At what strain along [0001] under uniaxial stress does Ge7Pb (P3m1) have a uniaxial stress of −2.157 GPa, within 0.200 GPa? This is determined by calculation, using PBE in VASP 6.6.1. For this study, calculations are possible at -2, -1, +1 and +2 % and at no other setting.

The first run, at −1 %, gives −1.116 GPa.

With the current result too high, the search moves to −2 %, because more stretching needs more tensile stress. The new value is −2.067 GPa. The result is within tolerance of the target of −2.157 GPa, and the search closes here.